The biaxial strain in the (11-20) plane at which LiTaO3 (R3c) reaches a target strain normal to the plane

The aim is to find the biaxial strain in the (11-20) plane at which the strain normal to the plane of LiTaO3 (R3c) reaches −0.74 %, to within 0.10 %. The strain normal to the plane is calculated with PBEsol in Quantum ESPRESSO. Calculations are available only at the following settings: -2.4, -1.2, +1.2 and +2.4 %.

At −2.4 %, the first run yields 1.39 %. As the result to date is too high, and because a crystal that is stretched in a plane usually gets thinner across it, the search moves to +1.2 %. This gives −0.70 %. The result agrees with the target of −0.74 % within the tolerance, so the search stops here.